The problem is to find which of 9 crystals that contain yttrium has an effective hole mass of 0.371 mₑ, within 0.040 mₑ. The effective hole mass is calculated with PBE in Quantum ESPRESSO, for one candidate at a time.

The band gap of each candidate is known from earlier calculations and is listed in the following table.

```
candidate         band gap (eV)
YGaO3 (R-3c)               3.77
YGa4N5 (Immm)              0.40
YSc3AlN5 (Imm2)            0.31
YAl2In2N5 (Cm)             1.16
Y2SeO2 (P-3m1)             2.16
YSc2In2N5 (Immm)           1.02
BaCaYPO6 (F-43m)           4.35
YSc2Al2N5 (C2/m)           0.65
YScGaN3 (I4mm)             0.59
```

For crystals that contain yttrium, earlier results indicate that the effective hole mass is mostly larger where the band gap is larger. The choice of candidate is guided accordingly. We begin with BaCaYPO6, for which the calculation gives 1.432 mₑ. Too high a value calls for a smaller band gap. The next candidate is YAl2In2N5, at 1.16 eV, and it yields 1.564 mₑ. The rule of thumb fails for YAl2In2N5, whose result lies further from the target. Other factors besides the band gap must play a part. We continue the search. Since the value is too high, the next candidate should have a smaller band gap. We choose YSc3AlN5 (0.31 eV), which gives 0.378 mₑ. The result matches the target of 0.371 mₑ within the tolerance, so this is the crystal we were looking for.